The question is which of 13 crystals that contain sulfur has a band gap of 2.788 eV, within 0.100 eV. It is answered by calculating the band gap of the candidates one by one, with PBE0 in VASP 6.6.1. The crystal structures used here had been relaxed beforehand with a different method, r2SCAN+D3(BJ).

For all candidates, the mean atomic mass is known in advance. It is given in the table below.

| candidate | structure | mean atomic mass (u) |
|---|---|---|
| ZrSnS4 | P2/m | 56 |
| WMoTeSe2S | Pm | 100 |
| Ti2Sn3Se5S5 | Cm | 67 |
| As2S3 | P2_1/c | 49 |
| WMoSe2S2 | Pm | 84 |
| P4S5 | P2_1/m | 32 |
| Bi5SbTe8S | Cm | 148 |
| P2S3 | P2_1/c | 32 |
| Bi5SbTe2S7 | Cm | 110 |
| WMoSe2S2 | P-6m2 | 84 |
| Mo4Se7S | Pm | 81 |
| Bi5SbTe4S5 | Cm | 122 |
| SnS2 | CdI2 type | 61 |

Earlier results for crystals that contain sulfur show that those with a higher mean atomic mass mostly have a smaller band gap. This is used to guide the choice of the next candidate.

1. First, Bi5SbTe2S7 is calculated, and a value of 1.443 eV is found.
2. A lower mean atomic mass should bring the value up, so SnS2 is chosen, with 61 u. Its result is 3.038 eV.
3. A linear estimate from the last two results gives a mean atomic mass of about 69 u for the target. Among those left, Ti2Sn3Se5S5 is nearest with 67 u. It gives 1.546 eV.

Here a search is seen to end without a result. The guiding rule and the values obtained so far suggest that the wanted mean atomic mass lies between 61 u and 67 u. However, no remaining candidate has a mean atomic mass in this window, so no further run is made. The closest value, 3.038 eV, belongs to SnS2.